Calculations with PET-OMat-S, run in UPET 0.3.1, are used here to find the strain along [001] under uniaxial stress that brings the density of Sc4AlInN6 (C2/m) to 5.03 g/cm³ within 0.01 g/cm³. The search is confined to -2, -1, 0, +1 and +2 %, as these are the only settings at which runs can be made.

A first calculation is made at 0 %. It returns 4.97 g/cm³.

It is well established that stretching a crystal usually lowers its density. Given that the current value is too low, -2 % is the natural next choice, and it yields 5.03 g/cm³. This lands close enough to the target of 5.03 g/cm³, and the search stops there.